For Si2Sn3C3 (Amm2), the pressure giving a volume per atom of 18.58 Å³ within 0.10 Å³ is located by calculations with PBE in VASP. Runs can be performed at 0, 3, 6 and 9 GPa, and at no other setting.

A first calculation at 3 GPa gives 17.71 Å³. It is known that pressure lowers the volume per atom. As the value was too low, the search moved to 0 GPa, and the result was 18.54 Å³. The result agrees with the target of 18.58 Å³ within the tolerance, so no further runs were made.